### Finding the pressure that gives InP (zinc blende) a chosen lattice parameter a

At what pressure does the lattice parameter a of InP (zinc blende) reach 5.7788 Å, to within 0.0070 Å? We answer this with LDA calculations in VASP. Since calculations could be done at 0, 2, 4 and 6 GPa only, the question must be answered among these values.

We begin at 0 GPa and obtain 5.8339 Å.
At present the result is too high. We know that pressure usually shortens the lattice parameters, and this points towards 4 GPa. That setting gives 5.7370 Å.
Fitting a straight line to the last two runs puts the target at about 2.3 GPa. We take 2 GPa, as close as we can get, and find 5.7825 Å.
This is within the tolerance, so the search ends here.